### Searching crystals that contain zinc for a given bulk modulus

Task: among 10 crystals that contain zinc, find one with a bulk modulus of 138 GPa, within 4 GPa. The bulk modulus is calculated one candidate at a time with PBEsol in VASP 6.6.1.

Below, the volume per atom of each candidate, taken from earlier calculations.

```
candidate    structure  volume per atom (Å³)
ZrZnCu2        Heusler                 14.39
ZnCdSe2           P3m1                 25.24
ZnCdSn2Sb4         I-4                 32.65
MgZn4CdO6         P2/m                 10.28
ZnCd3Te2Se2       P3m1                 29.61
ZnNiSn2          P-3m1                 18.69
RbK3ZnP2           R3m                 34.36
Mg3ZnSe4         P-6m2                 23.78
Li4MgZn3As4      P-43m                 17.59
Li4Zn4AsP3       P-43m                 15.64
```

For crystals that contain zinc, a larger volume per atom has mostly come with a lower bulk modulus in earlier results, and the choice uses this.

A first run on ZnNiSn2 returns a bulk modulus of 88 GPa. Too low. A crystal with a smaller volume per atom comes next: MgZn4CdO6, at 10.28 Å³. It gives 173 GPa. Joining the last two results by a straight line points to a volume per atom of roughly 13.74 Å³. ZrZnCu2 lies nearest with 14.39 Å³ and yields 138 GPa. Done in three runs: this crystal is the one that was looked for.